The task is to find, among 13 crystals of two elements, a crystal whose Debye temperature is 339.02 K, to within 10.00 K. Each candidate is calculated in turn with revPBE in SIESTA 5.4.2.

We start from the mean atomic mass, which is known for all candidates. It is listed here:

```json
[
  {"candidate": "HgO", "structure": "wurtzite", "mean atomic mass (u)": 108.29},
  {"candidate": "WO3", "structure": "P6/mmm", "mean atomic mass (u)": 57.96},
  {"candidate": "NbC", "structure": "rock salt", "mean atomic mass (u)": 52.46},
  {"candidate": "CdPd", "structure": "WC type", "mean atomic mass (u)": 109.41},
  {"candidate": "HgS", "structure": "rock salt", "mean atomic mass (u)": 116.33},
  {"candidate": "CdAg", "structure": "WC type", "mean atomic mass (u)": 110.14},
  {"candidate": "Pd3Pt", "structure": "Cu3Au type", "mean atomic mass (u)": 128.59},
  {"candidate": "GaRu", "structure": "CsCl type", "mean atomic mass (u)": 85.40},
  {"candidate": "FePd3", "structure": "Cu3Au type", "mean atomic mass (u)": 93.78},
  {"candidate": "CuPt3", "structure": "Cu3Au type", "mean atomic mass (u)": 162.20},
  {"candidate": "AlNi", "structure": "CsCl type", "mean atomic mass (u)": 42.84},
  {"candidate": "RuSi", "structure": "CsCl type", "mean atomic mass (u)": 64.58},
  {"candidate": "NbRh3", "structure": "Cu3Au type", "mean atomic mass (u)": 100.41}
]
```

Since earlier results for crystals of two elements show that a higher mean atomic mass mostly goes with a lower Debye temperature, we can use the mean atomic mass to guide the choice.

We begin with AlNi. Its Debye temperature comes out as 499.23 K. Too high. RuSi, with a higher mean atomic mass of 64.58 u, comes next. It yields 490.60 K. This is too high, so a crystal with a higher mean atomic mass comes next: FePd3, with 93.78 u. It gives 344.71 K. That is close enough to 339.02 K, and the search ends with this crystal.